### Target density among crystals of space group P-3m1

The question here is which of the 15 crystals of space group P-3m1 comes to a density of 4.371 g/cm³, to within 0.200 g/cm³. Calculations are done one candidate at a time, with rev-vdW-DF2 in VASP. The mean atomic mass of each candidate is already known and is listed below.

```
candidate   mean atomic mass (u)
ScBN2                      20.95
Sb2Te3                    125.26
AsS                        53.49
In2GeBi2S7                 78.72
PtWS4                      84.53
Co2RuSi6                   43.05
CaH2O2                     14.82
GeSnO4                     42.56
P                          30.97
In2Pb2Se5                 115.43
Zr2SeS3                    59.60
NbVSe2S2                   60.99
HfTaSe4                   112.55
ZrPdTe4                   118.01
WMoO4                      57.30
```

The choice was guided by earlier results for crystals of space group P-3m1: where the mean atomic mass is higher, the density is mostly higher as well. Starting with CaH2O2, the calculated density is 2.298 g/cm³. With the result too low, the next choice is AsS, which has a higher mean atomic mass (53.49 u). The calculation gives 4.301 g/cm³. The result lies within the tolerance, which makes this the crystal being looked for.